# Search for a target effective hole mass among single layers

For 10 single layers, the question is which one reaches an effective hole mass of 0.190 mₑ within 0.020 mₑ. One candidate after another is calculated with LDA, using GPAW 26.7.0. The geometries come from an earlier relaxation with PBE+D3(BJ). Each candidate's band gap, from earlier calculations, appears in the table below.

```
candidate    band gap (eV)
MgI2                 3.791
Y2Bi2Te3Se3          1.341
Bi2TeSe2             1.069
ZrHf2TiS8            0.483
ScBiSb2Te6           0.928
Sn5SeS9              1.048
Bi3SbTe3Se3          0.850
WMoS4                1.777
Sb6Te8S              0.668
HfSn2S6              0.799
```

Guided by earlier results for single layers, in which a larger band gap mostly came with a larger effective hole mass, the search picks its candidates accordingly.

For the first candidate, WMoS4, the effective hole mass comes out as 0.502 mₑ. Since the result exceeds the target, the next candidate is ZrHf2TiS8, with a smaller band gap of 0.483 eV. Its result is 0.193 mₑ. In total two runs were needed to find the crystal that was looked for.